At what pressure does the lattice parameter a of ScAlGa2N4 (Pm) reach 5.19 Å within 0.01 Å? Runs with PBEsol in VASP settle this. Calculations are available only at 0, 2, 4 and 6 GPa, so the answer must be chosen from these settings.

At 4 GPa, the starting point, the result is 5.15 Å.

The value so far is too low. Since pressure usually shortens the lattice parameters, the next run uses 2 GPa, which gives 5.17 Å.

The last two points, joined by a straight line, meet the target at roughly 0.0 GPa. The closest available setting is 0 GPa, with a result of 5.19 Å.

The result is within the tolerance, which ends the search after three runs.